### Search among crystals of space group C222 that contain oxygen for a target lattice parameter b

The aim of this search is a lattice parameter b of 9.990 Å within 0.020 Å among 8 crystals of space group C222 that contain oxygen. The lattice parameter b of each candidate was calculated individually with PET-OMat-S in UPET 0.3.1. For all candidates, the mean atomic mass is known beforehand. The values are listed below.

| candidate | mean atomic mass (u) |
|---|---|
| ZrSi2O6 | 27.04 |
| ScNb2GaO8 | 35.71 |
| TiSi2O6 | 22.23 |
| ZrTiV2O8 | 30.75 |
| HfSi2O6 | 36.74 |
| ScNb2VO8 | 34.14 |
| Zr2HfTiO8 | 44.73 |
| ZrTi2MoO8 | 34.24 |

Among crystals of space group C222 that contain oxygen, a higher mean atomic mass has mostly gone with a larger lattice parameter b in earlier results, and I chose candidates accordingly. The lattice parameter b of TiSi2O6, the first candidate, is 9.505 Å. Since the result falls short of the target, the next candidate has a higher mean atomic mass. I took ScNb2VO8 (34.14 u) and obtained 10.157 Å. A linear estimate from the last two points gives a mean atomic mass of about 31.09 u, so I chose ZrTiV2O8, whose mean atomic mass of 30.75 u is the nearest among the remaining candidates. This gives 9.997 Å. With this result, the crystal meets the target value 9.990 Å, and no further candidates were needed.